Question: at which biaxial strain in the (10-10) plane does the volume per atom of PbSb2O6 (P-31m) reach 15.532 Å³, within 0.020 Å³? We answer this with rev-vdW-DF2 calculations in CP2K 2026.2. Runs can be done at 0, +0.8, +1.6 and +2.4 % and nowhere else. Any answer has to come from one of these settings.

Starting point: +1.6 %. This gives 15.864 Å³. The search stands at a value that is too high. It is known that stretching a crystal usually gives it more volume. Following that, the next setting is +0.8 %. It gives 15.705 Å³.

From a linear estimate, the target lies at about -0.07 %. We pick 0 %, the nearest available setting, and get 15.545 Å³. The result falls within the tolerance. The search is done, with three runs in total.